# Target ionisation energy among films with (010) faces

Which of 9 films with (010) faces has an ionisation energy of 5.91 eV, to within 0.08 eV? Calculations with LAK in VASP, one candidate at a time, answer this. The geometries used here come from an earlier relaxation with r2SCAN.

From previous calculations, the band gap of each candidate is as follows.

| candidate | crystal structure | film | band gap (eV) |
|---|---|---|---|
| MgCd2Te2Se(010) | Cm | 4.5 Å | 2.7 |
| Sc4AlN5(010) | Immm | 6.7 Å | 1.1 |
| Ta2O5(010) | Cmmm | 13.1 Å | 1.6 |
| Al2GaSb3(010) | Imm2 | 13.1 Å | 0.9 |
| BiSI(010) | Pnma | 4.2 Å | 2.7 |
| LiBO2(010) | P2_1/c | 8.7 Å | 5.9 |
| Cd2Pb3Se5(010) | C2/m | 12.0 Å | 1.5 |
| SnSiO4(010) | Cmmm | 16.1 Å | 2.3 |
| MgZn2O3(010) | Imm2 | 19.4 Å | 2.2 |

Earlier results for films with (010) faces show that those with a larger band gap mostly have a higher ionisation energy, which guides the choice.

For MgZn2O3(010), the first candidate, the calculated ionisation energy is 6.35 eV.

The result is too high. Choosing a smaller band gap, we take Ta2O5(010), whose band gap is 1.6 eV, and get 5.90 eV.

The result meets the target of 5.91 eV, so this is the crystal we wanted.